Runs with PBE in VASP are used to pin down the biaxial strain in the (001) plane at which the volume per atom of CuO (P4_2/mmc) equals 10.817 Å³, to within 0.030 Å³. Runs can only be done at -4.5, -3, -1.5 and 0 %. Nothing in between is available.

At 0 % the calculation returns 11.245 Å³. -3 % was chosen next because stretching a crystal usually gives it more volume and the last value was too high. It comes out at 10.822 Å³. That is within the tolerance of the target, so the search stops here after two runs.